**The shear strain between [0001] and [11-20] at which LuNi5 (P6/mmm) reaches a target mean nearest-neighbour distance**

The question was at which shear strain between [0001] and [11-20] the mean nearest-neighbour distance of LuNi5 (P6/mmm) comes to 2.4532 Å, within 0.0009 Å. We answered it with SevenNet-l3i5 calculations in SevenNet. The accessible settings are restricted to 0, +1.12, +2.25 and +3.38 %.

At 0 %, the first calculation gave 2.4710 Å. The search began at an extreme setting. That run gave a value above the target. All remaining candidates therefore lie on one side. The next run, at +2.25 %, gives 2.4598 Å.

The last two runs define a straight line that meets the target at roughly +3.6 %. The nearest setting we could use was +3.38 %, and it gave 2.4527 Å. This meets the tolerance. In total, the search required three runs.